The question is at which biaxial strain in the (001) plane the strain normal to the plane of In3Ag (I4/mmm) reaches 0.783 %, within 0.200 %. Calculations with PBEsol in GPAW 26.7.0 answer it. Runs are available only at -2, -1, +1 and +2 %.

The search starts at +2 %. The result is -1.524 %. So far the result is too low. Because a crystal that is stretched in a plane usually gets thinner across it, the search moved to +1 %. That run gave -0.754 %. The last two runs, joined by a straight line, point to about -1.0 %. The next run is at -1 %, the nearest setting. It gives 0.888 %. This is within the tolerance of the target, so the search stops.